The aim was to find which of 11 crystals that contain aluminium has a minimum direct gap of 3.926 eV, within 0.100 eV. Candidates were calculated one after another using PBEsol in Quantum ESPRESSO. All structures were first relaxed with LDA, a method other than the one used here.

The candidates and their known mean atomic mass are listed below.

```
candidate	structure	mean atomic mass (u)
Al3As2P	Imm2	44
LiAlO2	R-3m	16
AlAgO2	R-3m	42
Al2InSb3	I-4m2	89
Al3AsP2	I-4m2	36
AlInO3	R3c	38
ScAlN2	R-3m	25
Y3AlN4	R-3m	44
Al5InSb6	P31m	82
AlInCu2O4	C2/m	42
ScAlGaN3	Imm2	31
```

In earlier results for crystals that contain aluminium, crystals whose mean atomic mass is higher mostly have a smaller minimum direct gap. We rely on this trend when selecting candidates. We started with Al3AsP2, which gave 1.725 eV. The value was too low. The next candidate, LiAlO2, has a lower mean atomic mass of 16 u, and it gave 6.872 eV. The last two results define a straight line that reaches the target at a mean atomic mass of about 27 u. The nearest remaining candidate, ScAlN2 with 25 u, gave 2.493 eV. The search ended without a match. Given the results so far and the rule that guided the search, the wanted crystal should have a mean atomic mass between 16 u and 25 u. None of the untried candidates falls within this interval. The closest result was that of ScAlN2, at 2.493 eV.